This section records a search among 12 crystals that contain rhenium for one with a formation energy of -0.65 eV/atom, within 0.03 eV/atom. Each candidate was calculated in turn with rev-vdW-DF2 in VASP 6.6.1.

Earlier calculations give the volume per atom of all candidates, as listed below.

```
candidate         volume per atom (Å³)
ReMo3Se8 (Imm2)                 20.407
ReWMo2Se8 (Pmm2)                20.428
PtReSe4 (P3m1)                  21.586
ReSnSe4 (P2/m)                  23.207
Re2Te3S (P-3m1)                 22.655
ReMoSe4 (Cm)                    20.338
ReMoS4 (Cc)                     17.654
Ta2NbReS8 (P3m1)                18.949
Re2W2Te7Se (Pm)                 25.240
ReMo2Se3S3 (Cm)                 19.046
NbReW2Se8 (Pmm2)                20.730
ReSnSe4 (P-6m2)                 22.965
```

For crystals that contain rhenium, earlier results indicate that a larger volume per atom mostly goes with a higher formation energy, and I chose the candidates with this in mind.

I started with ReMoSe4, which gives -0.40 eV/atom.

That is too high, so I turned next to a crystal with a smaller volume per atom: Ta2NbReS8, whose volume per atom is 18.949 Å³. It gives -1.01 eV/atom.

That is too low, so I turned next to a crystal with a larger volume per atom: ReMo2Se3S3, whose volume per atom is 19.046 Å³. It gives -0.65 eV/atom.

This crystal is the one I was looking for.